We look for a formation energy of -1.104 eV/atom, within 0.100 eV/atom, among 13 crystals of three elements. Each candidate is calculated separately. The method is PBE, the program Quantum ESPRESSO.

Earlier calculations give the mean nearest-neighbour distance of each candidate. The table below lists them.

\begin{tabular}{lrr}
\hline
candidate & structure & mean nearest-neighbour distance (Å) \\
\hline
Al2CoPt & P4/mmm & 2.5463 \\
PtWO4 & P2/c & 1.9149 \\
In2SbAs & P3m1 & 2.7321 \\
Mg3ZnO4 & Pm-3m & 2.1380 \\
CrWN & P4/nmm & 2.0676 \\
HfTiO4 & P4/mmm & 2.1339 \\
Hg4CBr4 & I4/mmm & 2.7288 \\
NbW2Si6 & C2/m & 2.6431 \\
Pb2Bi2O5 & P2\_1/c & 2.1935 \\
BaPd2As2 & I4/mmm & 2.7755 \\
InCu2Au & P-3m1 & 2.7033 \\
KTaO3 & R-3 & 2.0934 \\
Si3Sn2Pb3 & P3m1 & 2.6851 \\
\hline
\end{tabular}

Earlier results for crystals of three elements show a pattern. Those with a larger mean nearest-neighbour distance mostly have a higher formation energy. We use this to choose the next candidate. Our first choice is NbW2Si6. The calculated formation energy is -0.383 eV/atom. This is too high. So we pick a crystal with a smaller mean nearest-neighbour distance: Al2CoPt, with 2.5463 Å. It gives -0.736 eV/atom. Too high. We need a smaller mean nearest-neighbour distance, so we take Mg3ZnO4 (2.1380 Å). It gives -2.340 eV/atom. This is too low. So we pick a crystal with a larger mean nearest-neighbour distance: Pb2Bi2O5, with 2.1935 Å. It gives -1.070 eV/atom. It is within the tolerance, so the search ends with this crystal.